## Matching a prescribed band gap within a set of crystals of space group Pm that contain phosphorus

Which of 9 crystals of space group Pm that contain phosphorus has a band gap of 1.199 eV, within 0.080 eV, is settled here by calculating the candidates one after another with HSE06 in VASP 6.6.1. All calculations start from structures relaxed earlier with r2SCAN. For all candidates, the known mean atomic mass is given in the following table.

| candidate | mean atomic mass (u) |
|---|---|
| Nb2VPO10 | 31 |
| In2AsP | 84 |
| In3SbAsP | 95 |
| Cs2AsPH4O8 | 31 |
| Al2Ga2SbP3 | 51 |
| Al3InPN3 | 34 |
| In6SbAsP4 | 84 |
| Al7GaP8 | 32 |
| B4PN3 | 15 |

Among crystals of space group Pm that contain phosphorus, a higher mean atomic mass has mostly gone with a smaller band gap in earlier results, and the choice of candidates follows this.

A first calculation for In2AsP yields 0.900 eV. The result is too low, so the next candidate should have a lower mean atomic mass: Al2Ga2SbP3, at 51 u, which gives 1.202 eV. Since the result is close enough to the target of 1.199 eV, this is the crystal sought, found after two runs.